Calculations with PBEsol in Quantum ESPRESSO 7.5 are used to find the pressure at which the mean nearest-neighbour distance of AlP (zinc blende) comes to 2.3413 Å, within 0.0020 Å. Runs are possible at 0, 1.5, 3 and 6 GPa and at no other settings.

A first run was made at 1.5 GPa, giving 2.3544 Å. The result so far is too high. Given that pressure usually brings the atoms closer together, the appropriate next setting is 6 GPa, and the value obtained with it is 2.3199 Å.

A straight line through the last two runs reaches the target at about 3.2 GPa. The nearest available setting, 3 GPa, was run next and gave 2.3421 Å. As the target is reached within the tolerance, the search is stopped. Three runs were made in all.